Which of 11 crystals of space group R3m has a minimum direct gap of 0.66 eV, within 0.10 eV? We calculate the minimum direct gap with r2SCAN in the unnamed code, one candidate at a time. Previous calculations provide the formation energy of all candidates, and the following table summarizes them.

| candidate | formation energy (eV/atom) |
|---|---|
| ZrTiPb2O6 | -2.62 |
| KNbO3 | -2.78 |
| MgAlInO4 | -2.67 |
| Zn5Se4S | -0.87 |
| ZnPbTeSe | -0.49 |
| K4CdAsP | -0.51 |
| Be3CdSeS3 | -0.94 |
| Si3Ge11 | 0.01 |
| YSc3GaN5 | -1.68 |
| Al5Sb4As | -0.32 |
| Al5AsP3N | -0.66 |

The choice of the next candidate follows a trend seen in earlier results for crystals of space group R3m: a higher formation energy mostly comes with a smaller minimum direct gap.

1. We take K4CdAsP first and obtain a minimum direct gap of 1.15 eV.
2. This result is too high, so we turn to a crystal with a higher formation energy: Si3Ge11, whose formation energy is 0.01 eV/atom. It gives 0.69 eV.

The crystal therefore satisfies the condition, and the search stops here.